At which share of N replaced by O does the maximum gap near the Fermi level of GaAlN2 (P-4m2) come to 2.850 eV, within 0.060 eV? Calculations with PBE, run in GPAW, are used to answer this. Relaxation of the structures was done earlier, with PBEsol, a different method. No settings other than 0, 6.25, 12.5 and 25 % are available for runs.

First, 6.25 % is tried, giving 2.514 eV. Too low. Since one run does not show which way to go, 12.5 % is tried next and gives 2.282 eV.

Since the last step led away from the target, the search turns back. At 0 %, the result is 2.843 eV. The target is reached within the tolerance, and the search is stopped.